Target: bulk modulus of 66.61 GPa, within 5.00 GPa, among 12 crystals that contain indium. Method r2SCAN, program VASP 6.6.1, one candidate per run.

From earlier calculations, the formation energy is available for every candidate. These values are tabulated below.

```
candidate     structure  formation energy (eV/atom)
InCuSe2           I-42d                      −0.562
In2Pt      antifluorite                      −0.605
AlInAs2            P3m1                      −0.479
In3SbAsP           Imm2                      −0.300
Sc3InN4            C2/m                      −1.623
Y3InP4            Pm-3m                      −1.372
In4SbP3           P-43m                      −0.294
Ga3InN4              Cm                      −0.487
AlIn4As5          I-4m2                      −0.429
AgInTe2            R-3m                      −0.262
BaIn3        Cu3Au type                      −0.333
Ga2In5As7           R3m                      −0.384
```

Earlier results for crystals that contain indium show that those with a higher formation energy mostly have a lower bulk modulus. This trend, which holds for crystals that contain indium, was used to guide the choice.

For BaIn3, taken first, the bulk modulus is found to be 33.59 GPa.

To raise the value, In2Pt is calculated (formation energy −0.605 eV/atom, lower): 107.83 GPa.

Linear estimate: formation energy about −0.454 eV/atom. The closest remaining candidate is AlInAs2, at −0.479 eV/atom. Result: 65.91 GPa.

With this result the search ends, since this crystal is the one being looked for.